Which of 12 crystals of space group Cm has a longitudinal speed of sound of 5.21 km/s, within 0.07 km/s? You calculate the longitudinal speed of sound for one candidate at a time with PET-OMAD-S in UPET 0.3.1.

For each candidate we already know the mean nearest-neighbour distance from previous calculations, as the table shows.

\begin{tabular}{lr}
\hline
candidate & mean nearest-neighbour distance (Å) \\
\hline
YAl2In3N6 & 1.9913 \\
Ta4Nb2AsPC4 & 2.1966 \\
TaW2Si3 & 2.5280 \\
Si5Ge5PbC & 2.2536 \\
ZrSi2Ge3 & 2.4411 \\
TaWMo3 & 2.7153 \\
AlGaIn2As3P & 2.4536 \\
Al4SbAsP2 & 2.4167 \\
Al3CuAg & 2.6447 \\
AlGa3In2P6 & 2.3874 \\
Mg4ZnHgSe2S4 & 2.4393 \\
Sc2AlGaB2N6 & 1.7268 \\
\hline
\end{tabular}

Past results for crystals of space group Cm guide the search. In these crystals a larger mean nearest-neighbour distance mostly means a lower longitudinal speed of sound.

For Ta4Nb2AsPC4, the first candidate, you obtain 5.41 km/s. The value is too high. Next is Si5Ge5PbC, whose mean nearest-neighbour distance of 2.2536 Å is larger, and the result is 5.24 km/s. The value is close enough to 5.21 km/s, so this crystal is the answer.